The goal is a crystal with an effective electron mass of 0.516 mₑ, within 0.020 mₑ, from a pool of 8 crystals of space group Pm that contain oxygen. Calculations with PBEsol, run in CP2K, check the candidates one by one. The atomic positions and cell shapes were taken from PBE relaxations done beforehand. The following table lists the band gap of the candidates, known from earlier calculations.

<table>
<tr><th>candidate</th><th>band gap (eV)</th></tr>
<tr><td>TiSi2SnO8</td><td>1.4</td></tr>
<tr><td>ZrHfSi2O8</td><td>4.1</td></tr>
<tr><td>ZrHfGe2O8</td><td>3.5</td></tr>
<tr><td>Si2GePbO8</td><td>0.8</td></tr>
<tr><td>ZrHfSiGeO8</td><td>3.7</td></tr>
<tr><td>Ta3SbO10</td><td>0.8</td></tr>
<tr><td>WSnO5</td><td>0.4</td></tr>
<tr><td>HfSi2GeO8</td><td>1.9</td></tr>
</table>

A pattern from earlier results for crystals of space group Pm that contain oxygen helps here: those whose band gap is larger mostly have an effective electron mass that is larger. For ZrHfSi2O8, the first candidate, the result is 1.825 mₑ. The result lies above the target. We move to a crystal with a smaller band gap, WSnO5 (0.4 eV), and get 0.497 mₑ. This is the crystal the search was looking for, found after two runs.